## Screening changes in volume per atom of point defects in crystals that contain selenium

Goal: find, among 15 point defects in crystals that contain selenium, a crystal whose change in volume per atom is −1.81 % within 0.10 %. Calculations use PBE+D3(BJ) in VASP, one candidate at a time.

Previous calculations give these distances to the site's neighbours for the candidates.

```
candidate     crystal structure                                                              defect  mean distance to neighbours (Å)
ZrHfSn2Se4S4               C2/m                                                             8.33% N                            2.101
GaIn3Se3S                  P3m1  Ge-doped, +3% biaxial strain in the (0001) plane, cell of 32 atoms                            2.622
BiSbTe2Se                   R3m                    25% Sn, +2.4% biaxial strain in the (0001) plane                            3.041
HfTiSe4                   P-3m1                                          Bi-doped, cell of 24 atoms                            2.930
W3MoSe6S2                  P3m1                                                            4.17% As                            2.536
TaWSe2S2                  P-6m2                                                            11.1% Bi                            2.787
GaSe                     P6_3mc                                                            12.5% Fe                            2.269
TiSn2Se6                  P-3m1                                          As-doped, cell of 36 atoms                            2.724
ZrSn4Se2S8                 P3m1                                                              25% Bi                            2.773
W2Se3S                     P3m1                                                            8.33% Br                            2.629
ZnSnSe2                     R3m                                                              25% Al                            2.387
ZrSnSeS3                   P3m1                                          In-doped, cell of 24 atoms                            2.620
HfSnTeSe3                  P3m1                                                             3.7% Cl                            2.820
ZrPtTeSe3                  P3m1                                           S-doped, cell of 24 atoms                            2.396
Sn4Se5S3                     Pm                                           P-doped, cell of 24 atoms                            2.632
```

Within point defects in crystals that contain selenium, earlier results mostly pair a larger distance to the site's neighbours with a larger change in volume per atom. The selection follows this.

First candidate: TaWSe2S2 with 11.1% Bi, with a change in volume per atom of 1.25 %. The result lies above the target, so the search moves to a smaller distance to the site's neighbours. GaSe with 12.5% Fe, at 2.269 Å, gives −1.75 %. Found it. This crystal meets the tolerance after two runs.